I want the pressure at which NiPtSiGe (Pm) has a lattice parameter b of 3.447 Å, to within 0.002 Å. The runs are PBEsol calculations in VASP 6.6.1. Runs are possible at 0, 2.5, 5 and 7.5 GPa only, so I have to work with those points.

At 0 GPa the first run gives 3.492 Å. Pressure usually shortens the lattice parameters. With the current value too high, that points me to 2.5 GPa, and the run there gives 3.476 Å. A straight line through the last two runs reaches the target at about 7.0 GPa. The nearest available setting is 7.5 GPa, which gives 3.448 Å. This is close enough to 3.447 Å, and the search ends.

The table below gives every run in the order it was made.

<table>
<tr><th>pressure (GPa)</th><th>b (Å)</th></tr>
<tr><td>0</td><td>3.492</td></tr>
<tr><td>2.5</td><td>3.476</td></tr>
<tr><td>7.5</td><td>3.448</td></tr>
</table>